The aim is to find the pressure that brings the lattice parameter b of Co2CuBiO4 (C2/m) to 2.8885 Å, to within 0.0040 Å. Calculations use r2SCAN in the unnamed plane-wave code. Only the settings 0, 5, 10, 15 and 20 GPa are available for runs.

First, at 0 GPa: 2.9326 Å.

Next comes 5 GPa, chosen because pressure usually shortens the lattice parameters and the value so far is too high. This run gives 2.9087 Å.

Next, a linear estimate: about 9.2 GPa. The nearest available setting is 10 GPa, and it gives 2.8870 Å.

The target of 2.8885 Å is thus met within the tolerance after three runs.